We calculate the effective hole mass of 15 crystals that contain silicon one after another, with LDA in VASP 6.6.1, until one lands within 0.09 mₑ of 1.19 mₑ. The crystal structures come from an earlier relaxation with PBEsol.

Each candidate already has a calculated minimum direct gap. The values are these:

\begin{tabular}{lrr}
\hline
candidate & structure & minimum direct gap (eV) \\
\hline
HfSi2SnO8 & I-4m2 & 2.8 \\
Si9Ge & Cm & 0.8 \\
Ti2Pt2SiGe & R3m & 1.2 \\
ZnSi2SnO7 & C2 & 3.2 \\
Si2CO6 & C2 & 6.2 \\
Si3GeO8 & C2 & 4.5 \\
TiSi2Ge3N8 & Pm & 2.2 \\
Si3Ge3N8 & Pm & 3.3 \\
ScInSi2O7 & C2 & 3.6 \\
Si3Ge2SnN8 & C2/m & 1.2 \\
SiO2 & P4\_32\_12 & 5.3 \\
Mg2SiGeO6 & R3 & 4.8 \\
HfZnSi2O7 & C2 & 4.0 \\
ZnSiCS & R3m & 2.0 \\
ZrSiC2 & R3m & 1.0 \\
\hline
\end{tabular}

For crystals that contain silicon, earlier results link a larger minimum direct gap to a larger effective hole mass in most cases. The search uses this to pick candidates. The candidate Si3Ge2SnN8 goes first and gives 0.64 mₑ. Since the value is too low, we choose TiSi2Ge3N8, whose minimum direct gap is larger at 2.2 eV. Its result is 1.16 mₑ. The value falls within the tolerance, which makes this the crystal the search looks for.